This search uses PBEsol in VASP to calculate the shear modulus of 15 crystals of space group P3m1, one at a time, until one comes to 55.26 GPa within 4.00 GPa.

For every candidate, earlier calculations provide the mean nearest-neighbour distance, listed below.

```
candidate   mean nearest-neighbour distance (Å)
SrCd2SbP                                   2.81
AlGa2AsP2                                  2.37
ScAlP2                                     2.41
Si3GeC2                                    1.97
MgZnCd2S4                                  2.42
Zn3TeS2                                    2.36
CsTiTlBr6                                  2.70
AlWN2                                      1.89
MgCd2Se3                                   2.60
WSi3C4                                     1.90
ZnCd5Se3S3                                 2.52
ZnHg2S3                                    2.43
LiInSe2                                    2.52
AlTlAsP                                    2.45
In6Sb2AsP3                                 2.61
```

For crystals of space group P3m1, earlier data suggest the mean nearest-neighbour distance and the shear modulus mostly move in opposite directions: a larger mean nearest-neighbour distance usually means a lower shear modulus. This steers the search.

The first candidate is AlTlAsP, with a shear modulus of 29.14 GPa. The result is below the target. Moving to a smaller mean nearest-neighbour distance, we try Zn3TeS2 (2.36 Å), which gives 29.67 GPa. Below target. Next is Si3GeC2, chosen for its smaller mean nearest-neighbour distance (1.97 Å), and it gives 54.17 GPa. This crystal meets the target, so the search is done.